I want the biaxial strain in the (110) plane at which SnO2 (rutile) has a mean nearest-neighbour distance of 2.0229 Å, to within 0.0030 Å. The runs are rigid-ion Morse calculations in LAMMPS. I can only run the calculations at -2.4, -1.2, 0, +1.2 and +2.4 %.

Starting point: 0 %, giving 2.0393 Å. The last result is too high, and stretching a crystal usually moves its atoms apart. I therefore chose -2.4 % as the next setting. Result: 2.0127 Å. From a straight line through the last two runs the target should lie at about -1.5 %. At -1.2 %, the closest I can use, I get 2.0290 Å. Search finished with no setting inside the tolerance. -2.4 % and -1.2 % sit next to each other and their results enclose 2.0229 Å. The better of the two is -1.2 %, giving 2.0290 Å. A straight line through both results crosses 2.0229 Å at about -1.6 %.

I list the runs above again in the table, in the order in which they were made.

| strain (%) | mean nearest-neighbour distance (Å) |
|---|---|
| 0 | 2.0393 |
| -2.4 | 2.0127 |
| -1.2 | 2.0290 |